## A target work function among films with (110) faces that contain bismuth

Here there are 12 films with (110) faces that contain bismuth, and the goal is the one whose work function comes to 3.4 eV, within 0.1 eV. Each candidate is calculated separately with PBEsol, using the unnamed code. From earlier calculations we already know the mean nearest-neighbour distance of each candidate, which is listed here:

```
candidate	crystal structure	film	mean nearest-neighbour distance (Å)
Ti2TaBi(110)	P4/mmm	12.3 Å	2.776
YNiBi(110)	half-Heusler	13.5 Å	2.693
Ti10Ta5Bi3P2(110)	–	12 Å, P at the surface	2.741
Ga5Bi3P2(110)	–	11 Å, P at the surface	2.539
Be5Sn5Bi4Sb6(110)	–	11 Å, Bi at the surface	2.531
Na11Ag4Bi5(110)	–	13 Å, Ag at the surface	3.055
Na3Bi(110)	Fm-3m	13.4 Å	3.202
Ga5Bi3Sb2(110)	–	11 Å, Sb at the surface	2.691
Na11Au4Bi5(110)	–	13 Å, Au at the surface	3.021
Ni3Sn2Bi2(110)	C2/m	3.9 Å	2.509
LaBi2(110)	Cmce	4.6 Å	3.103
LaNiBi(110)	half-Heusler	7.0 Å	2.715
```

So, going by earlier results for films with (110) faces that contain bismuth, a larger mean nearest-neighbour distance mostly means a smaller work function, and that is how the candidate is chosen.

First up is Na11Au4Bi5(110), which gives 3.9 eV.

The value lies above the target. A crystal with a larger mean nearest-neighbour distance should help, so Na3Bi(110) (3.202 Å) is next, giving 3.5 eV.

So this is the crystal we were looking for.